To find a minimum direct gap of 2.82 eV, within 0.10 eV, among 16 crystals that contain tungsten, I ran PBEsol calculations in CP2K 2026.2 for one candidate after another. The formation energy of each candidate is known from earlier calculations and is listed below.

| candidate | structure | formation energy (eV/atom) |
|---|---|---|
| AlWO4 | C2/m | -2.6005 |
| HfWO5 | Pm | -2.7762 |
| CrWMo2O12 | Imm2 | -1.8556 |
| Al6WO12 | R-3 | -2.8396 |
| WMoO6 | P4/n | -2.0770 |
| BaW2S6 | C2/m | -0.9118 |
| WGe3Pb3O12 | R3 | -1.5836 |
| AlCuW2O8 | C2/c | -2.1978 |
| Ba2CaWO6 | Fm-3m | -2.9540 |
| TiWO5 | Pmn2_1 | -2.5571 |
| CaWPb2O6 | Fm-3m | -2.0692 |
| W2MoTeO12 | Pmmm | -1.7466 |
| TiWO5 | Pmc2_1 | -2.5123 |
| HfWO5 | Pmc2_1 | -2.7298 |
| Sr2CaWO6 | Fm-3m | -2.8845 |
| WSb2S6 | Aea2 | -0.2272 |

For crystals that contain tungsten, previous results indicate that the formation energy and the minimum direct gap tend to move in opposite directions: where the formation energy is higher, the minimum direct gap is mostly smaller. This informs the order of candidates.

The first candidate is HfWO5 (Pm), with a calculated minimum direct gap of 0.79 eV. The value is too low. Moving to a lower formation energy, the next candidate was Ba2CaWO6, with -2.9540 eV/atom, and it gave 2.88 eV. This is the crystal in question, and the search ends after two runs.